The aim is to find which of 13 crystals that contain cadmium has a volume per atom of 14.140 Å³, within 0.800 Å³, calculating one candidate at a time with SevenNet-0 in SevenNet. For all candidates the mean atomic mass is known in advance, as the table shows.

<table>
<tr><th>candidate</th><th>structure</th><th>mean atomic mass (u)</th></tr>
<tr><td>Zn3CdS4</td><td>P3m1</td><td>54.6</td></tr>
<tr><td>Cd2TeSe</td><td>R3m</td><td>107.8</td></tr>
<tr><td>Zn3CdS4</td><td>Pm</td><td>54.6</td></tr>
<tr><td>ScCdSn</td><td>P-62m</td><td>92.0</td></tr>
<tr><td>ZnCd2TeS2</td><td>Imm2</td><td>80.3</td></tr>
<tr><td>MgGa4CdO8</td><td>F-43m</td><td>38.8</td></tr>
<tr><td>MgCd2SnO4</td><td>P3m1</td><td>54.0</td></tr>
<tr><td>Cd2AsF</td><td>P-6m2</td><td>79.7</td></tr>
<tr><td>ZnAlCd</td><td>P4mm</td><td>68.3</td></tr>
<tr><td>Zn2CdO3</td><td>Cm</td><td>48.5</td></tr>
<tr><td>CdSi2SnO7</td><td>C2</td><td>36.3</td></tr>
<tr><td>SrCd</td><td>CsCl type</td><td>100.0</td></tr>
<tr><td>In2Cd</td><td>antifluorite</td><td>114.0</td></tr>
</table>

The choice of candidates draws on earlier results for crystals that contain cadmium, in which those with a higher mean atomic mass mostly show a larger volume per atom.

The first candidate is SrCd, with a volume per atom of 34.026 Å³.

Too high. Next is CdSi2SnO7, whose mean atomic mass of 36.3 u is lower, with a result of 12.400 Å³.

Joining the last two results by a straight line gives a mean atomic mass of about 41.4 u. MgGa4CdO8, with 38.8 u, is nearest among those left and yields 11.398 Å³.

Against the rule of thumb, MgGa4CdO8 lands further from the target, which shows that mean atomic mass alone does not decide. The search continues. Since the result is too low, Zn2CdO3 is chosen next for its higher mean atomic mass of 48.5 u, and it gives 13.875 Å³.

That matches 14.140 Å³ closely enough, so the search stops after four runs.